To find the number of layers that gives Ge2SeS (Pmc2_1) a band gap of 0.821 eV (within 0.020 eV), I ran a series of LDA calculations in PySCF 2.15.1. All structures used here come from an earlier relaxation with rev-vdW-DF2. Of all the settings one might want, only 1, 2, 3 and 4 layers can actually be computed.

At 2 layers the result is 1.094 eV. Too high so far. To see which way the value moves, a second run at 4 layers is needed, and it gives 0.814 eV. That counts as a match for the target, and the search is finished after two runs.